Finding the biaxial strain in the (0001) plane that gives GaInO3 (P6_3/mmc) the volume per atom we want

So, for GaInO3 (P6_3/mmc): which biaxial strain in the (0001) plane brings its volume per atom to 11.92 Å³, to within 0.02 Å³? We'll work it out with PBE, using VASP 6.6.1. Keep in mind that the choices are -1.6, -0.8, 0, +0.8 and +1.6 %. We can't do a run at any other setting.

Starting at 0 %, we get 12.01 Å³.

We know that stretching a crystal usually gives it more volume. With the current value too high, the sensible next step is −1.6 %, and that gives 11.80 Å³.

The linear estimate from the last two runs puts the target at about −0.69 %. At −0.8 %, the nearest option, we get 11.91 Å³.

That lands inside the tolerance around the target of 11.92 Å³, so we stop.

Here is the whole sequence of runs, first to last.

| strain (%) | volume per atom (Å³) |
|---|---|
| 0 | 12.01 |
| −1.6 | 11.80 |
| −0.8 | 11.91 |